ScGe2SbTe5 (P3m1): adjusting the pressure to obtain a set volume per atom

The question was at which pressure ScGe2SbTe5 (P3m1) would have a volume per atom of 27.113 Å³, to within 0.070 Å³. Calculations with LDA in SIESTA were used to answer it. Runs were possible only at the settings 0, 1, 2 and 3 GPa, so the calculations were limited to these values.

The first setting tried was 0 GPa, and the result was 28.089 Å³. At this point the value was too high. From physics, pressure lowers the volume per atom. Following this, 1 GPa was run next and gave 27.569 Å³. The last two runs, joined by a straight line, pointed to about 1.9 GPa. Since the nearest available setting was 2 GPa, the run was made there. It gave 27.104 Å³. Since this lay within the tolerance, no further runs were needed, and three runs had been made in total.